Which of 11 crystals of space group P3m1 has a minimum optical phonon frequency of 32.19 cm⁻¹, within 4.00 cm⁻¹? The minimum optical phonon frequency is calculated with LDA in GPAW for one candidate at a time.

Values of the bulk modulus for all candidates are available from earlier calculations and appear below.

```
candidate  bulk modulus (GPa)
Mg3Te2Se                42.04
ScAlInN3               228.83
Al3AsP2                 85.12
Al3As2P                 80.45
GaB2SbAs2              102.81
MgHgS2                  63.39
Hg4SeS3                 63.52
ScAlSe3                 40.83
In3SbP2                 61.14
Al2PN                  122.91
Si5Sn                   82.09
```

Earlier results for crystals of space group P3m1 show that those with a higher bulk modulus mostly have a higher minimum optical phonon frequency, which guides the choice among these candidates.

1. The first candidate is ScAlInN3, and its minimum optical phonon frequency comes out as 134.51 cm⁻¹.
2. That is too high, so a crystal with a lower bulk modulus comes next: GaB2SbAs2, whose bulk modulus is 102.81 GPa. It gives 66.41 cm⁻¹.
3. Too high a result calls for a lower bulk modulus, and In3SbP2, with 61.14 GPa, gives 33.85 cm⁻¹.

The crystal thus meets the target within the tolerance, and the search ended.